### Finding the thickness of a film with (010) faces that gives Zn2BeSeS2 (Imm2) a chosen mean nearest-neighbour distance

This section looks for the thickness of a film with (010) faces that gives Zn2BeSeS2 (Imm2) a mean nearest-neighbour distance of 2.1859 Å, allowing a tolerance of 0.0005 Å. The calculations were carried out with PBEsol in GPAW 26.7.0. Only a fixed set of settings was available for the calculations, namely 5.6, 11.1, 16.7 and 22.2 Å, so the answer has to be one of these.

At 5.6 Å, the first calculation gives 2.1780 Å.

The first run used the setting at one end of the available range, and the value it gave was too low. This meant that only the settings on one side of it were left to try, so the next run used 11.1 Å, which gave 2.1809 Å.

The value moved towards the target without reaching it, so 22.2 Å was tried next and gives 2.1888 Å.

The results at 11.1 Å and 22.2 Å are on either side of the target, so 16.7 Å was chosen next. This gives 2.1862 Å.

This lies close enough to the target of 2.1859 Å, and the search was therefore stopped after four runs.